We are looking for an elastic constant C33 of 102 GPa, within 4 GPa, among 10 crystals that contain lead. The elastic constant C33 is calculated for one crystal at a time, with PBEsol in the unnamed code. Here is the formation energy of each candidate, taken from earlier calculations.

| candidate | structure | formation energy (eV/atom) |
|---|---|---|
| MgPb2SeS2 | P-3m1 | −0.796 |
| MgPb3Te2Se2 | R3m | −0.573 |
| SnPb4Se5 | I4/mmm | −0.520 |
| RbPb2AsBr2 | P-6m2 | −0.849 |
| Sn2PbO4 | P4_2/mbc | −1.130 |
| CuPbAs | P4_2/mmc | 0.282 |
| WPbS4 | I4_1/a | −0.389 |
| LiPbP | P4_2/mmc | −0.129 |
| Ba3Zr2PbO9 | P-3m1 | −2.851 |
| MgPb2S3 | P-3m1 | −0.822 |

To choose the next candidate, we use a trend from earlier results for crystals that contain lead: where the formation energy is higher, the elastic constant C33 is mostly lower.

Starting with Ba3Zr2PbO9, we get 249 GPa. Too high a result points to a higher formation energy, and MgPb2S3, at −0.822 eV/atom, is calculated next, yielding 104 GPa. That matches the target of 102 GPa, so the search ends with this crystal.